## Selecting from crystals of four elements by density

This brief records a search among 9 crystals of four elements for a density of 5.3 g/cm³ (tolerance 0.1 g/cm³). Each candidate is calculated in turn with SevenNet at the SevenNet-0 level. The table below gives the known mean atomic mass for every candidate.

| candidate | structure | mean atomic mass (u) |
|---|---|---|
| CaCuAuSn2 | P-1 | 107.60 |
| NbCrMoN3 | Imm2 | 47.15 |
| Si4GeSnC2 | Pm | 40.96 |
| CaCd2PbO4 | P4/mmm | 67.01 |
| SnPb4Se3S2 | R-3m | 124.85 |
| Sc2InBN4 | Cmmm | 33.95 |
| Zn5Cd3Se3S5 | Cm | 66.33 |
| LaLu2AlO6 | R3 | 61.18 |
| HfTaNbN3 | Amm2 | 82.39 |

For crystals of four elements, previous results indicate that the density is mostly higher where the mean atomic mass is higher. The choice of candidates is guided accordingly.

The first result, for NbCrMoN3, is 7.6 g/cm³. The value lies above the target. Moving to a lower mean atomic mass, the next choice is Sc2InBN4 (mean atomic mass: 33.95 u), with the result 5.3 g/cm³. This is the crystal that was sought, and the search ends here.